For MgO (rock salt), a maximum zone-centre vibration frequency of 482.11 cm⁻¹ is wanted, within 4.00 cm⁻¹. The share of Mg replaced by Zn that gives it is found from PET-OMAD-S calculations in UPET 0.3.1. Available settings: 0, 25, 50, 75 and 100 %. No other settings can be run.

At 50 %, a first value of 504.50 cm⁻¹ is obtained.
The value is too high. Which way to go cannot be told from one run. A second run at 25 % gives 519.91 cm⁻¹.
The target is placed at about 86 % by a straight line through the last two runs. The run at 75 %, the nearest setting, gives 479.78 cm⁻¹.
With this, the tolerance is met after three runs. No further runs are made.

For reference, the runs are tabulated below in the sequence in which they were performed.

| share replaced (%) | max. vibration at Γ (cm⁻¹) |
|---|---|
| 50 | 504.50 |
| 25 | 519.91 |
| 75 | 479.78 |